The band gap of crystals that contain fluorine and a search for a set value

The task is to find, among 11 crystals that contain fluorine, a crystal whose band gap is 3.49 eV within 0.20 eV. Each candidate is calculated in turn with rev-vdW-DF2, using CP2K 2026.2. The crystal structures had been relaxed with PBEsol before these calculations.

For all candidates, the mean atomic mass is known in advance:

```
candidate,structure,mean atomic mass (u)
Ca2ZnF6,Immm,28.8
CaZnAsF,P4/nmm,49.8
BaCa2F6,P-3m1,36.8
K2NaBiF6,P4/mmm,42.4
BaZnAsF,P4/nmm,74.2
Ag5Cl4F,I4/mmm,70.0
BaZn2F6,P-3m1,42.5
SrZnAsF,P4/nmm,61.7
PbBrF,P4/nmm,102.0
ZnSn2F6,Immm,46.3
BaMg2F6,P-3m1,33.3
```

Among crystals that contain fluorine, a higher mean atomic mass mostly goes with a smaller band gap, as earlier results show. The search uses this to pick candidates. Starting with Ag5Cl4F, the band gap comes out as 0.30 eV. Too low, so we move to a lower mean atomic mass. For K2NaBiF6, with 42.4 u, the result is 3.39 eV. This is the crystal sought. It was found after two runs.